# Search over pressure for a prescribed mean nearest-neighbour distance of Ta (bcc)

This section describes a search for the pressure at which the calculated mean nearest-neighbour distance of Ta (bcc) equals 2.8439 Å within 0.0010 Å. All runs used PBEsol as implemented in SIESTA 5.4.2. Runs are available at 0, 1.5, 3 and 4.5 GPa and at no other settings.

A calculation at 4.5 GPa gives a value of 2.8241 Å. The value obtained so far is too low. Since pressure usually brings the atoms closer together, the next run was made at 1.5 GPa, which gives 2.8365 Å. A linear estimate based on the last two points places the target near -0.3 GPa. We therefore ran at 0 GPa, the closest setting available, and obtained 2.8434 Å. This lies within the tolerance, and the search ends here.